At which share of Pb replaced by P does the volume per atom of KPb2 (cubic Laves) reach 37.047 Å³, within 0.800 Å³? We answer this with PET-OMat-S calculations in UPET. The search is limited to 0, 50, 75 and 100 %. Runs at other settings are not possible.

Starting at 75 % yields 24.479 Å³. This is too low. One run does not show which way to go, so we try 50 %. It gives 28.918 Å³. A linear estimate from the last two runs points to about 4 %. We run the nearest setting, 0 %, and get 36.743 Å³. That is close enough to 37.047 Å³. The search stops after three runs.